At what share of Al replaced by Cd does Mg3Al4 (C2/m) attain a volume per atom of 18.17 Å³, to within 0.10 Å³? Calculations with LDA in the unnamed code are used to answer this. Within this study, a crystal can be evaluated at 0, 25, 50, 75 and 100 % only.

The first run, at 75 %, gives 19.67 Å³. The result lies above the target. To establish which way to proceed, the calculation is repeated at 100 %, with the result 20.07 Å³.

As the value moved away from the target, the setting is changed in the opposite direction, to 25 %. This yields 18.70 Å³. The last step brought the value closer but fell short, so the setting is advanced to 0 %. The result is 18.10 Å³. This agrees with the target of 18.17 Å³ within the tolerance, and the search ends after four runs.